**Strain normal to the plane of YAgTeS (Pmm2) as a function of biaxial strain in the (001) plane**

For YAgTeS (Pmm2), the biaxial strain in the (001) plane is sought at which the strain normal to the plane equals 2.0 % within 0.2 %. All runs use r2SCAN in VASP. The data cover the settings -2, -1, +1 and +2 % and no others.

The first run, at -1 %, gives 1.0 %. The value so far is too low. Since a crystal that is stretched in a plane usually gets thinner across it, the next setting is -2 %, on the side this points to. It gives 2.1 %. Here the result is close enough to 2.0 % to fall within the tolerance, which ends the search.